### A target band gap among crystals of three elements

The aim is to find, among 9 crystals of three elements, one with a band gap of 7.223 eV to within 0.100 eV. Each candidate was calculated in turn with mTASK in VASP. All structures were relaxed with HSE06 before these calculations. The mean atomic mass is already known for each candidate:

```
candidate         structure  mean atomic mass (u)
Na2CO3             P6_3/mmc                  17.7
Zn2GeO4                Cmmm                  38.2
CsPbBr3    cubic perovskite                 116.0
NaScO2                 R-3m                  25.0
Ca7MgC16               Fmmm                  20.7
Cu2SiS3              Cmc2_1                  41.9
Zn2SiO4                Cmmm                  31.8
CuScO2                 R-3m                  35.1
KTaO3      cubic perovskite                  53.6
```

For crystals of three elements, earlier results show that a higher mean atomic mass mostly goes with a smaller band gap. The choice of candidate follows this. The first candidate is Zn2GeO4, with a band gap of 2.723 eV. Below the target, hence a lower mean atomic mass: Na2CO3, with 17.7 u, gives 7.225 eV. That identifies the crystal sought, and no further candidates are needed.